## Tuning the mean nearest-neighbour distance of MoTe2 (P6_3/mmc) through the pressure

In this exercise we ask at which pressure the mean nearest-neighbour distance of MoTe2 (P6_3/mmc) reaches 2.726 Å, within 0.001 Å. We answer the question with rev-vdW-DF2 calculations in VASP. Only 0, 0.5, 1 and 1.5 GPa are available as settings for the runs, and any answer must be chosen from among them.

We begin with a run at 0 GPa, which gives 2.731 Å.

Since the value is too high and pressure usually brings the atoms closer together, there is no need to test settings on the other side. The next run, at 1 GPa, produces 2.726 Å. This result is within the tolerance, which completes the search.